## A crystal among crystals of space group P3m1 with the target elastic constant C12

The question was which of these 14 crystals of space group P3m1 reaches an elastic constant C12 of 120.0 GPa, give or take 4.0 GPa. I worked through them one by one with PET-OMat-S in UPET. For each candidate, the volume per atom is known from calculations done before:

| candidate | volume per atom (Å³) |
|---|---|
| NaAsTeSe | 34.7 |
| Al3GaIn2As6 | 25.5 |
| AlGaIn4Sb6 | 34.4 |
| Mn2TeSe | 29.0 |
| AlCo2Ag2As | 15.3 |
| MgPbS2 | 28.9 |
| Ga5InAs6 | 24.8 |
| ZnSnAs2 | 26.4 |
| In3CoCu | 18.7 |
| Co3NiCu8Ag4 | 13.2 |
| Cd2Hg2SeS3 | 27.5 |
| CoCuPt | 13.1 |
| TaV2SiC2 | 11.4 |
| ZrNb3Mo2C3 | 14.1 |

The choice was guided by earlier results on crystals of space group P3m1: those with a larger volume per atom mostly have a lower elastic constant C12.

I began with Ga5InAs6 and found an elastic constant C12 of 33.3 GPa. That was too low. I tried TaV2SiC2 next, with a volume per atom of 11.4 Å³, which is smaller, and found 122.1 GPa. So this one fits, and I did not need to look further.